Using PBEsol in the unnamed plane-wave code, we calculate the basal-plane phonon-limited resistivity at 300 K of candidates from a set of 14 crystals of three elements, one at a time, until one lies within 2.00 μΩ cm of 12.69 μΩ cm.

For each candidate, the Drude plasma energy is known from previous calculations:

| candidate | structure | Drude plasma energy (eV) |
|---|---|---|
| Ti3CN2 | I4/mmm | 6.27 |
| HfWC2 | P-3m1 | 4.02 |
| TaMoN | R3m | 4.87 |
| Sc2AsO | R-3m | 3.93 |
| TiNbC2 | P4/mmm | 5.93 |
| TaSiC2 | P3m1 | 3.87 |
| HfV2C3 | P-3m1 | 3.83 |
| CaCu2Si2 | I4/mmm | 5.90 |
| Sc2AsTe | R-3m | 3.88 |
| Al3NiRu2 | P-3m1 | 5.01 |
| Ga2SbP | R-3m | 7.86 |
| TiAlMo2 | P4/mmm | 4.70 |
| Ta2NbC3 | P-3m1 | 7.54 |
| CaAl2Ga2 | P-3m1 | 5.08 |

The choice is guided by what earlier results show for crystals of three elements: where the Drude plasma energy is higher, the basal-plane phonon-limited resistivity at 300 K is mostly lower. For TiAlMo2, the first crystal we try, the result is 46.44 μΩ cm. That is too high, so we move to a crystal with a higher Drude plasma energy: TiNbC2, at 5.93 eV. It gives 16.52 μΩ cm. Drawing a straight line through the last two points, we expect the target near a Drude plasma energy of 6.09 eV. We pick Ti3CN2 (6.27 eV), the nearest remaining, and get 13.55 μΩ cm. That matches the target within the tolerance, and the search ends with this crystal.